# Setting the band gap of MnAl2Te4 (Fmm2) by biaxial strain in the (001) plane

The target is a band gap of 0.32 eV for MnAl2Te4 (Fmm2), within 0.01 eV. To find the biaxial strain in the (001) plane that gives it, runs with PBEsol in GPAW were made. For this search, the permitted settings are -2.4, -1.6, -0.8 and 0 % and no others.

Starting at 0 %, the calculation yields 0.43 eV. Because the opening run already used the outermost setting and came out too high, the search could move in one direction only. The next run used -1.6 %, with the result 0.32 eV. This lies within the tolerance, and the search ends here.